### Target Fermi velocity of WMo2 (CdI2 type): scan over biaxial strain in the (0001) plane

We searched for the biaxial strain in the (0001) plane that brought the Fermi velocity of WMo2 (CdI2 type) to 6.84 ×10⁵ m/s, within 0.03 ×10⁵ m/s, using AM05 calculations in Quantum ESPRESSO. The calculations started from crystal structures that had been relaxed with r2SCAN. Only the settings 0, +1.2, +2.4 and +3.6 % were accessible to the calculations.

At 0 %, the first calculation gave 7.49 ×10⁵ m/s. The opening run sat at one end of the range of settings, and its result was too high. That left settings on one side only, and the run at +2.4 % that followed gave 7.03 ×10⁵ m/s. Drawing a straight line through the last two results gave about +3.4 % for the target. The run at +3.6 %, the nearest possible setting, gave 6.83 ×10⁵ m/s. This was within the tolerance, and the search ended there.